### A search among crystals that contain aluminium for a given band gap

Among 12 crystals that contain aluminium, one with a band gap of 8.25 eV (tolerance 0.30 eV) is sought. Candidates are calculated one after the other with PBE0@PBE in GPAW. Before these calculations, all structures were relaxed with PBEsol.

To guide the choice, the table below gives the known mean atomic mass of every candidate.

| candidate | structure | mean atomic mass (u) |
|---|---|---|
| AlN | wurtzite | 20 |
| SrZrAl2O6 | P4/mmm | 33 |
| AlF3 | R-3c | 21 |
| Al3GaO6 | R3 | 25 |
| Ba2SrAl3Si3H3 | R3 | 44 |
| Al2In3N5 | Cm | 47 |
| InAlSb2 | Cm | 96 |
| Al3InO6 | Cm | 29 |
| Al4Sb3As | I-42m | 69 |
| Al3InAs2P2 | Pmm2 | 51 |
| Al2O3 | R-3 | 20 |
| AlGa2AsP2 | P3m1 | 51 |

In earlier results for crystals that contain aluminium, crystals with a higher mean atomic mass were mostly found to have a smaller band gap. This is taken into account when selecting the next candidate.

Starting with Al3GaO6, we obtain a band gap of 7.40 eV.

This is too low, so a crystal with a lower mean atomic mass is next: Al2O3, whose mean atomic mass is 20 u. It gives 8.34 eV.

This is the crystal that was looked for, so the search ends here.